### Volume per atom of SiSn (Cm) as a function of biaxial strain in the (010) plane

This section searches for the biaxial strain in the (010) plane that gives SiSn (Cm) a volume per atom of 27.386 Å³, with a tolerance of 0.060 Å³. All runs use PET-OMAD-S, as implemented in UPET 0.3.1. The available settings are limited to -2, -1, 0, +1 and +2 %.

A first calculation at 0 % gives 26.732 Å³.

So far the value is too low. The next setting, +2 %, is chosen on the side indicated by the fact that stretching a crystal usually gives it more volume, and it gives 27.382 Å³.

This meets the target of 27.386 Å³ within the tolerance, and no further runs are needed.